We look for the strain along [010] under uniaxial stress that brings the maximum zone-centre phonon frequency without LO shift of InBrO (Pmmn) to 532.27 cm⁻¹, allowing a deviation of 3.00 cm⁻¹. The runs are vdW-DF-cx calculations carried out in SIESTA 5.4.2. Calculations are available only at 0, +1.5, +3 and +4.5 %, so the answer has to be chosen from among these settings.

At 0 %, the first run gives a value of 600.62 cm⁻¹. We started at one end of the available settings, and the value there is too high. Only the settings on the opposite side can help, so the next run uses +1.5 % and yields 575.04 cm⁻¹. A straight line through the last two runs reaches the target at about +4.0 %. The nearest available setting is +4.5 %, which gives 531.79 cm⁻¹. Since this lies within the tolerance of the target value, we stop here, having made three runs in total.